The goal is the biaxial strain in the (0001) plane at which AlGa5N6 (R3) has a volume per atom of 10.814 Å³, to within 0.020 Å³. Each run uses PBEsol in VASP. The available settings are -2.4, -1.6, -0.8 and 0 %. No others can be computed.

At -0.8 %, the result is 11.073 Å³.
The result is too high, and stretching a crystal usually gives it more volume. So -1.6 % is the next setting. It yields 10.939 Å³.
A linear estimate from the last two points gives about -2.35 %. We run the closest available setting, -2.4 %, and get 10.804 Å³.
This meets the target, 10.814 Å³, within the tolerance. The search took three runs.